This section searches 10 crystals that contain germanium for a band gap of 2.5 eV, with a tolerance of 0.1 eV. Each candidate is calculated in turn with r2SCAN using VASP. The structures were taken from an earlier relaxation with PBE. For all candidates, the mean atomic mass is already available, as listed below.

```
candidate,structure,mean atomic mass (u)
Mn3GaFe3Ge,P4mm,59.34
GeTe,rock salt,100.11
Ti2Ni2Si3Ge,Pm,46.25
HfGe3O8,C2/m,43.70
Hf2GeO6,Immm,58.40
Si2GeSnO8,Amm2,31.29
Si2GeSnO8,P2/m,31.29
Hf2Ni2SiGe,P-4m2,95.85
Zr2SiGe,P2_1/m,70.79
TaSiGe2,P3m1,88.57
```

Within crystals that contain germanium, earlier results link a higher mean atomic mass to a smaller value of band gap in most cases. The candidates are chosen accordingly.

The search starts with HfGe3O8, whose band gap comes out as 2.2 eV. The result lies below the target. The search therefore moves to Si2GeSnO8 (Amm2), whose mean atomic mass is lower at 31.29 u, and obtains 2.5 eV. This crystal fulfils the condition, which concludes the search.